Target: lattice parameter a of BaS (rock salt) equal to 6.511 Å, within 0.010 Å. The share of S replaced by Se needed is found from PBEsol calculations in Quantum ESPRESSO. Only the settings 0, 25, 50, 75 and 100 % are available for calculation.

Run 1, at 25 %: 6.400 Å.

Result too low. A second setting, 75 %, is tested to fix the direction. It gives 6.508 Å.

The result lies within the tolerance of the target, so the search was ended after two runs.